We look among 9 crystals of space group R3m for one with a band gap of 0.42 eV, within 0.05 eV. Each candidate is calculated separately with LDA in CP2K. Keep in mind that the geometries come from an r2SCAN relaxation carried out beforehand.

The table lists the mean atomic mass of the candidates, which is known in advance.

| candidate | mean atomic mass (u) |
|---|---|
| Ga7Sb3As4 | 82.4 |
| Cd5SeS4 | 76.9 |
| MoSi7C8 | 24.3 |
| In7As5P2 | 88.6 |
| ScB4N5 | 15.8 |
| CdS | 72.2 |
| Ga7As5P2 | 66.0 |
| Ga2AsP | 61.3 |
| Al7As5P2 | 44.7 |

For crystals of space group R3m, earlier results suggest a simple rule: a higher mean atomic mass usually means a smaller band gap. We let this rule steer the search.

The first candidate is Ga2AsP, and its band gap comes out as 0.75 eV. That is too high, so the next candidate has a higher mean atomic mass: Cd5SeS4, with 76.9 u. It gives 0.44 eV. With 0.44 eV, Cd5SeS4 is close enough to 0.42 eV. The search took two runs.